## Control of volume per atom in BaSrZrTiO6 (F-43m) by biaxial strain in the (001) plane

This section searches for the biaxial strain in the (001) plane that gives BaSrZrTiO6 (F-43m) a volume per atom of 12.79 Å³, with a tolerance of 0.02 Å³. All runs use PBEsol, as implemented in Quantum ESPRESSO 7.5. Calculations are available only at -2.4, -1.6, -0.8 and 0 %.

The search begins at 0 %, with a result of 13.23 Å³.

So far the value is too high. The next setting, −1.6 %, is chosen on the side indicated by the fact that stretching a crystal usually gives it more volume, and it gives 12.94 Å³.

A linear estimate from the last two runs places the target near −2.43 %. The closest setting that can be run is −2.4 %, and it gives 12.79 Å³.

The target value 12.79 Å³ is reached within the tolerance, which ends the search.